Finding a given mean nearest-neighbour distance among crystals of space group P4/mmm

The aim is to identify, among 9 crystals of space group P4/mmm, a crystal with a mean nearest-neighbour distance of 3.0224 Å within 0.0400 Å, calculating the mean nearest-neighbour distance of one candidate after another with PBEsol in VASP.

What is known beforehand is the mean atomic mass of each candidate, as given below.

<table>
<tr><th>candidate</th><th>mean atomic mass (u)</th></tr>
<tr><td>MnNi</td><td>57</td></tr>
<tr><td>LuYSc2O6</td><td>45</td></tr>
<tr><td>Al2CuRu</td><td>55</td></tr>
<tr><td>FeCu</td><td>60</td></tr>
<tr><td>PtRhIr2</td><td>171</td></tr>
<tr><td>VMoN2</td><td>44</td></tr>
<tr><td>Cs2ClF</td><td>80</td></tr>
<tr><td>MnCd2</td><td>93</td></tr>
<tr><td>CaHgF4</td><td>53</td></tr>
</table>

Earlier results for crystals of space group P4/mmm point to a tendency for the mean nearest-neighbour distance to be larger when the mean atomic mass is higher, and the search makes use of this. The crystal CaHgF4 comes first, and its mean nearest-neighbour distance turns out to be 2.3640 Å. To bring the result up, a crystal with a higher mean atomic mass is needed, and Cs2ClF, with a mean atomic mass of 80 u, gives 3.2759 Å. Following a straight line through the last two results, the target should lie at a mean atomic mass of about 72 u. The nearest candidate still available is FeCu, with 60 u, and it gives 2.4437 Å. The search ends here without a match. Taken together, the results so far and the rule that guided the search place the mean atomic mass of the wanted crystal between 60 u and 80 u, yet none of the untried candidates falls in that range. The closest value found was that of Cs2ClF, at 3.2759 Å.